Runs with PBE in CP2K were used to locate the pressure at which the mean nearest-neighbour distance of Hf5Al2C3 (R-3m) equals 2.374 Å to within 0.002 Å. Only 0, 4, 8 and 12 GPa are available as settings for the runs.

The first run is at 0 GPa and gives 2.408 Å. So far the value is too high. The next setting follows from the fact that pressure usually brings the atoms closer together, which points to 4 GPa. Its result is 2.390 Å. The straight line through the two most recent points crosses the target at about 7.6 GPa. Running at 8 GPa, the nearest option, gives 2.374 Å. That meets the target within the tolerance, and the search ends there.